**Finding one of the crystals of space group R3m that contain phosphorus with the wanted Debye temperature**

The question for this part of the work was which of 11 crystals of space group R3m that contain phosphorus reaches a Debye temperature of 474 K, within 5 K. We answered it with PET-OMAD-S+D3(BJ) calculations in UPET 0.3.1, one candidate after another. The table below gives the mean atomic mass of each candidate, which was known before the search began.

| candidate | mean atomic mass (u) |
|---|---|
| Al4In3As4P3 | 60.36 |
| Ga5In2P7 | 56.79 |
| Al4InP5 | 37.76 |
| Ga3In2P5 | 59.37 |
| Al2AsP | 39.96 |
| GaAlP2 | 39.66 |
| Ga5As4P | 67.93 |
| Al5AsP4 | 33.37 |
| Al5As2P3 | 37.77 |
| Al2Ga3As2P3 | 50.59 |
| AsPTe2Se | 88.01 |

Among crystals of space group R3m that contain phosphorus, a higher mean atomic mass has generally gone together with a lower Debye temperature in earlier results, so the search was steered accordingly. A first calculation, for Al4InP5, yielded a Debye temperature of 434 K. That was lower than wanted, so the search continued with Al5AsP4, which has a lower mean atomic mass at 33.37 u. Its result was 472 K. That matches the target of 474 K, and the search was complete.